### Crystals of four elements: selection of a candidate by mean nearest-neighbour distance

Among 10 crystals of four elements, one with a mean nearest-neighbour distance within 0.0100 Å of 2.4259 Å is sought. Calculations are performed with rev-vdW-DF2 in VASP 6.6.1 for a single candidate at a time.

The candidates are listed below together with their mean atomic mass, which is known beforehand.

```
candidate    structure  mean atomic mass (u)
Mn2P2Se3S3          Cm                  50.5
TiW3Te3Se5        P3m1                 114.8
Mo4Te3Se3O2         Pm                  86.3
TiWP2I2          P-6m2                  91.2
MoSn3Se6S2        P3m1                  82.5
WMoTe3Se          C2/m                 123.6
VReW2S8           Imm2                  71.8
Ge2Sn2Pb3C3       P3m1                 104.0
Ni2Bi2Se3S3         R3                  86.8
Zr2Pb2Se5S          Pm                 102.4
```

For crystals of four elements, earlier results indicate that the mean nearest-neighbour distance is mostly larger where the mean atomic mass is higher. This trend is used to choose the next candidate.

1. The first candidate is Mo4Te3Se3O2, with a calculated mean nearest-neighbour distance of 2.3720 Å.
2. As the result falls short of the target, the next candidate should have a higher mean atomic mass. TiWP2I2, at 91.2 u, is chosen and yields 2.5957 Å.
3. According to a linear estimate based on the last two results, the target corresponds to a mean atomic mass of about 87.5 u. Ni2Bi2Se3S3, at 86.8 u, is the closest candidate remaining and gives 2.4305 Å.

Accordingly, this is the crystal sought, and the search is concluded.